We look for the share of As replaced by Sb that brings the lattice parameter c of Ga2InAs2P (Imm2) to 4.2139 Å, to within 0.0100 Å, with PBEsol calculations run in VASP. Calculations are limited to the settings 0, 25, 50, 75 and 100 %.

The first run, at 25 %, gives 4.1054 Å. The result is below the target, and the direction to move is not yet known. A run at 0 % gives 4.0489 Å.

A linear estimate based on the last two runs gives about 73 %. The closest setting available is 75 %, with 4.2136 Å. The result is close enough to 4.2139 Å, and the search ends here.